Our target is a band gap of 2.0 eV for GeO2 (rutile), within 0.1 eV. We vary the thickness of a film with (100) faces and calculate each setting with LDA in SIESTA. Before these calculations, we relax the crystal structures with PBEsol. We restrict the search to 4.4, 8.9, 13.3 and 17.7 Å, since these are the only settings at which a run is possible.

The first run, at 17.7 Å, gives 1.6 eV. Our first choice is the setting at one end of the range, and the result is too low. Only one side is left to search. We continue with 13.3 Å, which gives 1.7 eV. That brings us closer without reaching the target. We go further, to 8.9 Å, which gives 2.0 eV. This is within the tolerance, so the search stops here.